### Finding the strain along [001] under uniaxial stress that gives Ni2Pt2Si3Ge (Pm) a target density

The goal is a density of 9.731 g/cm³, within 0.006 g/cm³, for Ni2Pt2Si3Ge (Pm), and the setting we vary is the strain along [001] under uniaxial stress. All runs use PET-OMat-S in UPET. The settings open to us are 0, +1.2, +2.4 and +3.6 %, and no runs are possible in between.

Starting from +1.2 %, the result is 9.767 g/cm³.

Our current value is too high. Physics points the way here: stretching a crystal usually lowers its density. Following that, we moved to +2.4 % and obtained 9.728 g/cm³. The result is within the tolerance, which completes the search after two runs.